This search targets a volume per atom of 9.099 Å³ (within 0.009 Å³) for AlMoN2 (P-3m1), varying the pressure. All runs use PET-MAD-S 1.6 in UPET. Runs can be performed at 0, 1.5, 3 and 6 GPa, but not at any intermediate setting.

A first run at 3 GPa gives 9.050 Å³. The value we have is too low, and pressure lowers the volume per atom. This places the next run at 1.5 GPa, which returns 9.097 Å³. The result falls within the tolerance, and no further runs are needed.